**Identification of a crystal with a prescribed net spin moment per atom among crystals of space group Pmmm that contain rhodium**

Which of 14 crystals of space group Pmmm that contain rhodium has a net spin moment per atom of 0.6 μB, within 0.1 μB, is examined here with PBEsol in VASP, the net spin moment per atom being calculated for one candidate at a time.

For each candidate, the mean nearest-neighbour distance obtained in earlier calculations is given in the table below.

\begin{tabular}{lr}
\hline
candidate & mean nearest-neighbour distance (Å) \\
\hline
AlCoRh & 2.473 \\
MnGaNiRh & 2.544 \\
AlRhRu & 2.502 \\
AlFeNiRh & 2.530 \\
AlCo2Rh & 2.525 \\
MnInNiRh & 2.655 \\
MnZnNiRh & 2.530 \\
FeCoPtRh & 2.606 \\
FeNiPdRh & 2.580 \\
TiAlCoRh & 2.550 \\
AlFePdRh & 2.581 \\
AlFePtRh & 2.618 \\
FeCoPdRh & 2.602 \\
MnAlNiRh & 2.529 \\
\hline
\end{tabular}

Earlier results indicate that, within crystals of space group Pmmm that contain rhodium, the net spin moment per atom mostly rises with the mean nearest-neighbour distance: those with a larger mean nearest-neighbour distance have a larger net spin moment per atom. The search was directed on this basis.

A value of 1.1 μB is found for the first candidate, MnAlNiRh.

The value is too high, and AlRhRu, having a smaller mean nearest-neighbour distance of 2.502 Å, is therefore examined. It gives 0.2 μB.

A linear estimate from the two most recent results suggests a mean nearest-neighbour distance of roughly 2.514 Å. The closest candidate left is AlCo2Rh, at 2.525 Å, which yields 0.6 μB.

The target of 0.6 μB is reached within the tolerance, and the search was completed after three runs with this crystal.